The question to be answered is at which biaxial strain in the (0001) plane the volume per atom of Al6Sb3As2P (P3m1) reaches 25.546 Å³, within 0.040 Å³. It is answered by calculations with PBEsol in VASP 6.6.1. Only a limited set of settings is available for the calculations, namely 0, +0.75, +1.5 and +2.25 %.

First, the calculation is carried out at +1.5 %. The result is 26.134 Å³. It is known that stretching a crystal usually gives it more volume. With the current value too high, the setting is therefore moved to 0 %, and 25.572 Å³ is obtained. This is within the tolerance, and the search is ended.